Which biaxial strain in the (0001) plane gives LaGa2Pt3 (P6/mmm) the mean nearest-neighbour distance we want

So for LaGa2Pt3 (P6/mmm), we're looking for the biaxial strain in the (0001) plane where the mean nearest-neighbour distance comes out at 2.6973 Å, within 0.0008 Å. The runs are PBEsol, done in SIESTA. Runs are possible at 0, +1, +2 and +3 %. That's the full list.

Let's begin at +1 %. We get 2.6878 Å.
The last value was too low. We know stretching a crystal usually moves its atoms apart. That tells us the side to search. +2 % is next, and it gives 2.6927 Å.
Draw a straight line through the last two runs. It hits the target at about +2.9 %. The nearest setting we can use is +3 %. There we get 2.6979 Å.
That is inside the tolerance. We end the search after three runs.